Gallium-doped crystals screened for a target substitution energy

Among 13 gallium-doped crystals, which one has a substitution energy of 2.319 eV, within 0.100 eV? To answer this, we calculate the substitution energy with MACE-MPA-0+D3(BJ) in MACE, one candidate after another. Earlier calculations give the change in volume per atom for every candidate. The following table lists them.

```
candidate   crystal structure                      defect  change in volume (%)
Mg2SiSnN4                  C2  Ga-doped, cell of 32 atoms                   2.2
WMo3S8                  P-6m2  Ga-doped, cell of 48 atoms                   0.6
HfSnSe4                 P-3m1  Ga-doped, cell of 24 atoms                  -2.7
SiO2                   P3_121  Ga-doped, cell of 27 atoms                   3.1
ZrSnSe2S2                P3m1  Ga-doped, cell of 24 atoms                  -4.0
MgZn7O8                  Amm2  Ga-doped, cell of 32 atoms                   0.1
MgO                  wurtzite  Ga-doped, cell of 36 atoms                   1.0
W4Se7S                   P3m1  Ga-doped, cell of 36 atoms                   0.3
AlInCdO4                  R3m  Ga-doped, cell of 28 atoms                   1.2
NaCdSb                   Pnma  Ga-doped, cell of 24 atoms                  -0.7
Al3As2P                 I-4m2  Ga-doped, cell of 30 atoms                   0.0
Al2In3As4N                R3m  Ga-doped, cell of 30 atoms                   0.1
GeSnS4                   P3m1  Ga-doped, cell of 24 atoms                  -2.0
```

For gallium-doped crystals, earlier results indicate that the change in volume per atom and the substitution energy tend to rise together. This informs which candidate to try.

We begin with Ga-doped GeSnS4. The result is 0.095 eV. This is too low. The next candidate should have a larger change in volume per atom. We take Ga-doped WMo3S8, with a change in volume per atom of 0.6 %. It gives 2.885 eV. The result lies above the target. We therefore turn to a crystal with a smaller change in volume per atom: Ga-doped Al3As2P, at 0.0 %. Its value is 0.218 eV. On a linear estimate, the target corresponds to a change in volume per atom of about 0.5 %. The nearest remaining candidate is Ga-doped W4Se7S, with a change in volume per atom of 0.3 %. It yields 2.415 eV. This is the crystal we were looking for.